A search among crystals that contain tin for a chosen band gap

Calculations with HSE06@PBE in GPAW were made, one candidate at a time, to find which of 10 crystals that contain tin reached a band gap of 0.75 eV, within 0.08 eV. The crystal structures had been relaxed with PBE before these calculations were made.

The following table lists the known mean atomic mass of each candidate.

| candidate | mean atomic mass (u) |
|---|---|
| RbSnBr3 (cubic perovskite) | 89 |
| Ca4SnPbO8 (P2/m) | 44 |
| KLaSn2O6 (Amm2) | 51 |
| Si5Sn (Cmc2_1) | 43 |
| HfAg4SnPb2Se8 (C2) | 111 |
| RbSnCl3 (cubic perovskite) | 62 |
| GeSnTeS (R3m) | 88 |
| MgZn3Si2Sn2N8 (C2) | 39 |
| Ge2SnTe3 (C2/m) | 108 |
| Zr2SnPbO6 (Pmm2) | 60 |

In selecting candidates, I relied on the trend found earlier for crystals that contain tin: those with a higher mean atomic mass mostly showed a smaller band gap.

The first candidate was RbSnCl3, whose band gap came out as 1.39 eV.

The value exceeded the target, and GeSnTeS, whose mean atomic mass of 88 u was higher, was calculated next. It gave 0.68 eV.

This crystal met the target within the tolerance, which concluded the search after two runs.